# Films that contain manganese: locating a target electron affinity

We seek, among 9 films that contain manganese, a crystal whose electron affinity is 3.36 eV to within 0.09 eV. Each candidate is calculated in turn using PBE in Quantum ESPRESSO 7.5.

The mean nearest-neighbour distance of each candidate is known from earlier calculations and is listed below.

\begin{tabular}{lrrr}
\hline
candidate & crystal structure & film & mean nearest-neighbour distance (Å) \\
\hline
Na2MnCl4(010) & Pbam & 6.0 Å & 2.56 \\
BaMnO3(11-20) & P6\_3/mmc & 5.8 Å & 2.04 \\
Sr3Mn2O5(001) & – & 13 Å, Mn at the surface & 2.29 \\
NbMnO4(100) & I-4m2 & 7.9 Å & 1.90 \\
V2Mn2O7(110) & C2/m & 5.1 Å & 1.79 \\
CaMnO3(100) & Pnma & 10.7 Å & 1.93 \\
MnPBr(100) & Pca2\_1 & 11.7 Å & 2.31 \\
KMnS2(001) & C2/c & 4.9 Å & 2.52 \\
MnCdS2(100) & Pmn2\_1 & 8.2 Å & 2.40 \\
\hline
\end{tabular}

The choice is guided by a trend seen in earlier results for films that contain manganese: a larger mean nearest-neighbour distance mostly comes with a smaller electron affinity.

A first calculation, for MnPBr(100), yields an electron affinity of 5.94 eV. This result is too high. A crystal with a larger mean nearest-neighbour distance is tried next. That is Na2MnCl4(010), with a mean nearest-neighbour distance of 2.56 Å. It gives 3.32 eV. The result meets the target of 3.36 eV, so this is the crystal that was looked for.